# Screening of crystals of space group P3m1 for a target volume per atom

Among 9 crystals of space group P3m1, a crystal with a volume per atom of 23.469 Å³ (tolerance 0.700 Å³) is sought. Candidates are calculated one after the other with LDA using CP2K 2026.2.

For each candidate, the mean atomic mass is available in advance, as shown below.

```
candidate    mean atomic mass (u)
Bi5SbTe5Se                 156.97
Cd2HgTe2Se                 126.60
Sn2C                        83.14
Zr4Te3Se3S2                 87.39
VMoTe2Se2                   93.34
Ga2BiN3                     65.07
Ge2Se3S                     69.04
Al3Ga3As2N4                 41.33
AlCuAg                      66.13
```

For crystals of space group P3m1, a larger volume per atom has mostly been found together with a higher mean atomic mass in earlier results, and candidates are chosen on this basis.

Starting with Al3Ga3As2N4, the result is 13.876 Å³.

The value falls short of the target. Next, Zr4Te3Se3S2 is chosen for its higher mean atomic mass (87.39 u), and 24.794 Å³ is obtained.

A straight line through the last two results puts the target at a mean atomic mass of about 81.80 u. Of the remaining candidates, Sn2C comes nearest (83.14 u) and gives 19.525 Å³.

On the basis of the results obtained and the rule by which the search was guided, the wanted crystal is expected to have a mean atomic mass between 83.14 u and 87.39 u. No untried candidate falls within this range, and the search is therefore closed without a match. The closest result, 24.794 Å³, was obtained for Zr4Te3Se3S2.